Finding the biaxial strain in the (010) plane that gives Co2MoB4 (Immm) a chosen in-plane stress

I tried to determine the biaxial strain in the (010) plane at which Co2MoB4 (Immm) reaches an in-plane stress of 17.4 GPa, allowing a deviation of 2.0 GPa. All runs were done with PBEsol in GPAW. The settings available to me were -3, -1.5, +1.5 and +3 %, and no others.

For a starting point I chose -1.5 %. This gave -10.5 GPa. Because more stretching needs more tensile stress, and my value was too low, I tried +1.5 % next and obtained 9.2 GPa.

A linear estimate from the last two runs put the target at about +2.7 %. I could not use that value exactly, so I ran +3 % instead and obtained 17.3 GPa. The result is within the tolerance, which ended the search after three runs.